# Adjusting share of Ga replaced by Al to reach a target density in Ga4In2As3P3 (Cm)

At which share of Ga replaced by Al does Ga4In2As3P3 (Cm) have a density of 5.0 g/cm³, to within 0.1 g/cm³? Calculations with PBEsol in VASP 6.6.1 are used to answer this. For now, the runs are limited to the settings 0, 12.5, 62.5, 75 and 100 %.

A first run at 62.5 % comes out at 4.3 g/cm³. As the value is below the target and the direction is not yet known, a run at 0 % follows. The result is 5.0 g/cm³. This lies within the tolerance, so the search ends here.